The aim here is to find the biaxial strain in the plane normal to [110] for which Pd (fcc) has a volume per atom of 16.00 Å³, within 0.01 Å³, using PBE calculations in the unnamed code. Runs are limited to -0.95, 0, +3.51 and +3.65 %, and no intermediate settings are available.

Starting at 0 %, we obtain 15.35 Å³. Physically, stretching a crystal usually gives it more volume. As the value so far is too low, the next run was made with +3.65 %, which yields 16.03 Å³. From the last two runs, a linear estimate puts the target at roughly +3.49 %. The run at +3.51 %, the nearest available setting, gives 16.00 Å³. The deviation from the target is now within the tolerance. In all, three runs were made.